Among 8 single layers that contain chlorine, we look for one with an electron affinity of 3.456 eV, within 0.050 eV, calculating the electron affinity with PBEsol in GPAW with local orbitals for one candidate at a time.

For reference, the table below lists the band gap of each candidate, taken from earlier calculations.

<table>
<tr><th>candidate</th><th>band gap (eV)</th></tr>
<tr><td>ZrSnN2Cl2</td><td>1.25</td></tr>
<tr><td>NaNbCl6</td><td>2.20</td></tr>
<tr><td>ZnGeCl6</td><td>2.60</td></tr>
<tr><td>ZnPbCl6</td><td>1.74</td></tr>
<tr><td>ZnSiCl6</td><td>3.84</td></tr>
<tr><td>ZnSnCl6</td><td>3.04</td></tr>
<tr><td>NbAgCl6</td><td>1.19</td></tr>
<tr><td>LiNbCl6</td><td>2.09</td></tr>
</table>

Earlier results for single layers that contain chlorine show that those with a larger band gap mostly have a smaller electron affinity, and we use this to guide the choice among them.

The first candidate is LiNbCl6, with an electron affinity of 5.168 eV.

Since the value is too high, the next candidate should have a larger band gap. We chose ZnSiCl6, with 3.84 eV, and found 3.436 eV.

This is close enough to 3.456 eV to satisfy the tolerance, and we take this crystal as the result.